**Screening crystals that contain gallium by band gap**

The search looks among 13 crystals that contain gallium for one with a band gap of 0.432 eV ± 0.100 eV. Candidates are calculated one by one with LDA in VASP 6.6.1.

Earlier calculations give the formation energy of each candidate, listed below.

| candidate | structure | formation energy (eV/atom) |
|---|---|---|
| AlGaIn2P4 | P-4m2 | -0.347 |
| Al5GaN6 | P4/mmm | -1.421 |
| Y2AlGa2N5 | R3m | -1.129 |
| Al2Ga3As5 | Cm | -0.375 |
| GaAuTe2 | P3m1 | -0.083 |
| ScGa2InO6 | R3 | -2.559 |
| Ga2Cd3SnO8 | Cm | -1.755 |
| Ga2SbAsN2 | P3m1 | 0.084 |
| GaBSbAs | P3m1 | 0.247 |
| Al3GaAsP3 | R3m | -0.514 |
| Ga3In2As3P2 | R3m | -0.275 |
| GaInAg2Te4 | Aem2 | -0.174 |
| Al3Ga3Sb4As2 | C222 | -0.187 |

Earlier results show a trend for crystals that contain gallium. Those whose formation energy is higher mostly have a smaller band gap, and this guides the selection.

The search begins with AlGaIn2P4, which gives 1.295 eV. That is too high, so a crystal with a higher formation energy comes next: GaBSbAs, with a formation energy of 0.247 eV/atom. It gives 0.000 eV. From a straight line through the last two points, the target lies at a formation energy of about 0.049 eV/atom, so Ga2SbAsN2, the nearest remaining candidate at 0.084 eV/atom, is next and gives 0.000 eV. The result falls short of the target. Moving to a lower formation energy, we take Ga3In2As3P2 (-0.275 eV/atom), which gives 0.407 eV. This is the crystal the search was looking for.